Among 8 magnesium vacancies, we looked for one with a defect formation energy of 3.45 eV, within 0.20 eV. The defect formation energy was calculated with MACE-MPA-0 in MACE 0.3.16, candidate by candidate. The table shows the outward shift of the neighbours of the candidates, as found in earlier calculations.

| candidate | crystal structure | defect | mean outward shift of neighbours (Å) |
|---|---|---|---|
| MgHf3N4 | Pm-3m | Mg vacancy, cell of 31 atoms | 0.076 |
| Mg4TeSe3 | Cm | Mg vacancy (site 1 of 4), cell of 31 atoms | -0.125 |
| KMgBi | P4/nmm | Mg vacancy, cell of 23 atoms | 0.006 |
| Mg3ZnO4 | Pm-3m | Mg vacancy, cell of 31 atoms | 0.115 |
| Mg3Zn4O7 | R3m | Mg vacancy (site 2 of 3), cell of 41 atoms | 0.269 |
| Mg2ZnHgO4 | P4/mmm | Mg vacancy, cell of 31 atoms | 0.215 |
| MgZn3Te4 | P-43m | Mg vacancy, cell of 31 atoms | -0.191 |
| MgSiAs2 | I-42d | Mg vacancy, cell of 31 atoms | -0.282 |

We relied on a trend seen in magnesium vacancies. Where the outward shift of the neighbours was larger, the defect formation energy was mostly higher too. The next candidate was picked on that basis.

The Mg vacancy in Mg3Zn4O7 was calculated first. The defect formation energy was 6.97 eV. The result was above the target. We chose the Mg vacancy in Mg4TeSe3, whose outward shift of the neighbours was smaller at -0.125 Å. It gave 3.08 eV. The value fell short, so we moved to a larger outward shift of the neighbours. The Mg vacancy in KMgBi, at 0.006 Å, gave 1.72 eV. This time the rule of thumb failed. The Mg vacancy in KMgBi was further from the target. So outward shift of the neighbours was not all that counted, and we continued. Since the value was below the target, we chose a crystal with a larger outward shift of the neighbours. The choice was the Mg vacancy in Mg2ZnHgO4, at 0.215 Å, which gave 3.47 eV. The crystal matched the target. We stopped here.